What share of O replaced by N brings the lattice parameter a of ZnHgO2 (R3m) to 3.3103 Å, within 0.0020 Å? This was settled by calculations with PBEsol, using Quantum ESPRESSO 7.5. No runs can be made at settings other than 0, 7.14, 12.5 and 25 %.

A first run was made at 0 % and gave 3.3208 Å.

Since the first run already used an extreme setting and its value came out too high, the search could only continue in one direction. The next run was made at 7.14 %, which gave 3.3168 Å.

Going further in the same direction, a run at 25 % was made, giving 3.2852 Å.

From a straight line through the last two runs, the target is expected at about 10.8 %. The closest available setting is 12.5 %, and it gave 3.3100 Å.

With this result the target of 3.3103 Å is reached within the tolerance, and the search was ended after four runs.